Which of 9 point defects in crystals that contain lithium has a defect formation energy of 1.09 eV, to within 0.10 eV? To answer this, the defect formation energy is calculated for one candidate at a time, with PBE in the unnamed plane-wave code.

The table below lists the outward shift of the neighbours of each candidate, taken from earlier calculations.

```
candidate   crystal structure                                                                              defect  mean outward shift of neighbours (Å)
Sr3LiSbO6                R-3c                                                 Li-on-Sr antisite, cell of 44 atoms                                  0.06
Li7Pb2                   Cmmm                        Li-on-Pb antisite (next to 13 Li and 1 Pb), cell of 36 atoms                                  0.05
Li2Ga4PtRh               R-3m                                                        Li vacancy, cell of 31 atoms                                 -0.12
LiF                 rock salt                                                         F vacancy, cell of 31 atoms                                  0.04
LiHO                        –                                                 Li vacancy, sheet, cell of 23 atoms                                  0.18
LiZr4CuS8               F-43m                          Cu-on-S antisite (next to 1 Li and 3 Zr), cell of 28 atoms                                  0.54
LiAg                     P3m1                                          Li vacancy (site 1 of 2), cell of 35 atoms                                 -0.02
LiAgO                   P-42m                                                 Li-on-Ag antisite, cell of 24 atoms                                 -0.26
Li3N                   P6/mmm  Li vacancy (2-fold site), +1% biaxial strain in the (0001) plane, cell of 31 atoms                                  0.06
```

Earlier results for point defects in crystals that contain lithium show that those with a larger outward shift of the neighbours mostly have a higher defect formation energy. This guides the choice of the next candidate.

The first candidate is the Li vacancy in LiHO, whose defect formation energy comes out as 5.02 eV.

As the result lies above the target, the next choice is the Li vacancy in Li2Ga4PtRh, with a smaller outward shift of the neighbours of -0.12 Å. It gives 0.61 eV.

The last two results, taken on a straight line, point to an outward shift of the neighbours of about -0.09 Å. We therefore take the Li vacancy in LiAg, whose outward shift of the neighbours of -0.02 Å is nearest, and obtain 0.52 eV.

The result for the Li vacancy in LiAg runs against the expected tendency and moves away from the target. Other things besides outward shift of the neighbours must play a part, so the search continues. As the result lies below the target, the next choice is the F vacancy in LiF, with a larger outward shift of the neighbours of 0.04 Å. It gives 1.04 eV.

Since this agrees with 1.09 eV, the crystal sought has been found, after four runs.